Biaxial strain in the (100) plane as a handle on the minimum direct gap of Mg2AlCuSe4 (I-42m)

The question here is which biaxial strain in the (100) plane brings the minimum direct gap of Mg2AlCuSe4 (I-42m) to 1.42 eV, with a tolerance of 0.01 eV. The runs were done with PBEsol in the unnamed plane-wave code. Only the settings -3, -1.5, 0, +1.5 and +3 % are available for runs.

We start at 0 % and obtain 1.37 eV. Too low so far, and with one point the direction is unknown. The run at -1.5 % gives 1.40 eV. From the last two runs, a linear estimate places the target at about -2.5 %. At -3 %, the nearest available setting, we obtain 1.42 eV. This result is close enough to 1.42 eV, so we stop here.

All of the runs mentioned so far are collected below in the order they were made.

```
strain (%)  minimum direct gap (eV)
0                              1.37
-1.5                           1.40
-3                             1.42
```